At which biaxial strain in the (0001) plane does the volume per atom of Fe3Au3O8 (R32) reach 12.318 Å³, within 0.020 Å³? Answered by PBE calculations in VASP. Only -3, -2, -1 and 0 % are available as settings.

First run at -3 %: 12.106 Å³. The value is too low. Since stretching a crystal usually gives it more volume, the next setting is -2 %, which gives 12.197 Å³. A straight line through the last two results points to about -0.7 %. -1 % is the nearest setting and gives 12.285 Å³. Moving further the same way, to 0 %: 12.372 Å³. No match. The target of 12.318 Å³ sits between the results for the adjacent settings -1 % and 0 %, both outside tolerance. -1 % is closest with 12.285 Å³. A straight line between the two results meets the target at roughly -0.6 %.